**Selecting from crystals that contain lutetium by band gap**

Among 14 crystals that contain lutetium, we looked for a band gap of 5.36 eV, within 0.20 eV. The band gap was computed with SCAN in VASP for one candidate at a time. The table below lists the volume per atom of each candidate from earlier calculations.

```
candidate      structure  volume per atom (Å³)
LaLuO3              P3m1                14.301
LuPd3         Cu3Au type                16.323
LuTa2AlO8             P2                11.223
LuScO3              R-3c                13.312
LuGaO3               R3m                12.578
LuScAl2O6         P2_1/c                11.023
LuAuSn      half-Heusler                23.315
LaLuAl2O6            R32                10.377
LuZn           CsCl type                20.227
LuIr3B2           P6/mmm                12.725
LuPtSb      half-Heusler                22.187
Lu3TlC             Pm-3m                21.050
LuIn2Bi2As         P-6m2                35.957
LaLuMgO4            I4mm                12.443
```

The choice of candidates followed a trend from earlier results for crystals that contain lutetium. In these, the band gap mostly falls as the volume per atom rises.

The first calculation, for LuScAl2O6, gives 3.67 eV. The value is too low. The next candidate, LaLuAl2O6, has a smaller volume per atom of 10.377 Å³ and gives 5.44 eV. It is therefore the crystal we were looking for. The search took two runs.